# Finding the biaxial strain in the (0001) plane that gives CsLaS2 (R-3m) a chosen density

Our goal: tune the biaxial strain in the (0001) plane until the density of CsLaS2 (R-3m) comes to 4.37 g/cm³, to within 0.01 g/cm³. Each run is a PBEsol calculation done in the unnamed plane-wave code. Keep in mind that runs are possible only at 0, +1, +2 and +3 %, and at no other setting.

First we try +2 %. The result is 4.32 g/cm³. The value so far is too low. We know that stretching a crystal usually lowers its density, so the next setting should be on the side this points to. That is 0 %, and it gives 4.43 g/cm³. If we draw a straight line through the last two points, it hits the target near +1.1 %. So we run at +1 %, the closest available setting, and get 4.37 g/cm³. That is within the tolerance of the target, so the search ends here.